**Finding the thickness of a hydrogen-capped film with (110) faces that gives SiSn (zinc blende) a chosen minimum direct gap**

We want the minimum direct gap of SiSn (zinc blende) to come to 1.617 eV, within 0.030 eV, and ask which thickness of a hydrogen-capped film with (110) faces achieves this. The answer comes from HSE06@PBE calculations in GPAW 26.7.0. The crystal structures used here had been relaxed beforehand with PBEsol. The choice is restricted to 6.4, 8.5, 10.6 and 12.7 Å, since these are the only settings at which a run can be made.

The first run, at 6.4 Å, gives 2.039 eV.

An extreme setting was used first, and it produced a value above what we want. The search can only go one way from there. The next run, with 8.5 Å, gives 1.762 eV.

Since we are closer but not yet there, the next run goes further, to 10.6 Å. It gives 1.610 eV.

That is close enough to the target of 1.617 eV, so we stop.